# The biaxial strain in the (100) plane at which AlNi2As (Pmc2_1) reaches a target mean nearest-neighbour distance

The aim is to find the biaxial strain in the (100) plane at which the mean nearest-neighbour distance of AlNi2As (Pmc2_1) reaches 2.350 Å, to within 0.001 Å. The mean nearest-neighbour distance is calculated with PBEsol in VASP. Calculations are available only at the following settings: 0, +1, +2 and +3 %.

Starting at 0 %, the result is 2.337 Å. It is known that stretching a crystal usually moves its atoms apart. With the current value too low, the next run therefore uses +2 % and returns 2.346 Å. A straight line through the last two runs reaches the target at about +2.9 %. The nearest available setting is +3 %, which gives 2.352 Å. The target of 2.350 Å is bracketed by the neighbouring settings +2 % and +3 %, but neither result lies within the tolerance. The closest is +3 %, which gives 2.352 Å. A linear interpolation between the two results suggests that the target would be reached at around +2.7 %. No setting is therefore selected.